Target: a band gap of 4.77 eV within 0.20 eV. Candidates: 11 crystals of space group R-3. Calculations: vdW-DF-cx, SIESTA 5.4.2, one at a time. Structural relaxation was done separately, with PBEsol. Already available for all candidates is the mean atomic mass:

```
candidate,mean atomic mass (u)
La2AlFeO6,45.66
La2MnZnO6,49.41
NaMo6Se8,82.03
NaLa2FeO6,45.26
LiNbO3,29.57
Al3GaSe6,62.45
Ba2Zr2Ti3O12,41.72
Al3GaS6,34.30
BaNi2P2O8,34.20
Al3GaO6,24.67
Ba2Zr2V3O12,42.21
```

Among crystals of space group R-3, a higher mean atomic mass has mostly gone with a smaller band gap in earlier results. The choice of candidate follows this trend. First candidate: LiNbO3, with a band gap of 3.90 eV. Below the target, so the choice moves to a lower mean atomic mass. Al3GaO6 (24.67 u) gives 4.75 eV. The result matches the target 4.77 eV, so this is the crystal looked for. The search stops after two runs.